We search 10 crystals of space group Cm for a band gap of 1.07 eV, within 0.05 eV, using SCAN calculations in GPAW, one candidate after another. Structures were not relaxed with the method used here but earlier, with PBE.

Each candidate's mean atomic mass is given below. It does not need to be calculated:

| candidate | mean atomic mass (u) |
|---|---|
| Al2Ga3InAs6 | 68.96 |
| MgZn2CdO4 | 41.43 |
| SnPb2SeS2 | 112.70 |
| Al5In2As6P | 60.36 |
| Cu4AgPt | 92.86 |
| Nb4AsP3 | 67.43 |
| Rb2K2Se3S3 | 58.22 |
| Al5GaSbP5 | 40.11 |
| Al2Ga3InSb6 | 92.38 |
| In4SbAsP2 | 89.74 |

Earlier results for crystals of space group Cm show that those with a higher mean atomic mass mostly have a smaller band gap, and this guides the choice. As a first candidate, Al2Ga3InSb6 gives 0.00 eV. The result is too low, so the search moves to a lower mean atomic mass. For MgZn2CdO4, with 41.43 u, the value is 1.15 eV. That is too high, so the next candidate should have a higher mean atomic mass: Rb2K2Se3S3, with 58.22 u. It gives 1.10 eV. That is within the tolerance, so this crystal is the answer, found after three runs.